Screening films with (100) faces that contain nickel for a given maximum atomic spin moment

Using SIESTA 5.4.2 with PBE, we calculate the maximum atomic spin moment of 11 films with (100) faces that contain nickel one at a time, until one reaches 3.18 μB within 0.10 μB.

The table below summarizes the density of states near the Fermi level of each candidate, taken from earlier calculations.

| candidate | crystal structure | film | DOS within 0.2 eV of the Fermi level (states/eV per atom) |
|---|---|---|---|
| FeNiPt(100) | Imm2 | 6.7 Å | 0.91 |
| VNi4Si2Ge(100) | – | 9 Å, V at the surface | 0.70 |
| FeNi3(100) | I4/mmm | 7.1 Å | 1.10 |
| Ni2Rh3(100) | C2/m | 3.8 Å | 1.93 |
| Ni3Pd(100) | Pmmn | 4.2 Å | 1.91 |
| FeNi2(100) | I4/mmm | 5.0 Å | 1.36 |
| AlCoNi3Pt(100) | – | 13 Å, Al at the surface | 1.15 |
| Ni4Pt3(100) | C2/m | 5.3 Å | 1.87 |
| Ni3Cu(100) | I4/mmm | 7.1 Å | 1.52 |
| MnGaNi2(100) | I4/mmm | 3.8 Å | 0.60 |
| Fe2CoNi3(100) | C2 | 8.1 Å | 1.02 |

Among films with (100) faces that contain nickel, a higher density of states near the Fermi level has mostly gone together with a smaller maximum atomic spin moment in earlier results. This helps us decide which candidate to try next.

The calculation for Ni2Rh3(100) comes first and gives 0.88 μB. This is too low, so we turn to a crystal with a lower density of states near the Fermi level: FeNi3(100), whose density of states near the Fermi level is 1.10 states/eV per atom. It gives 3.17 μB. Since this falls within the tolerance, this crystal is the answer, found after two runs.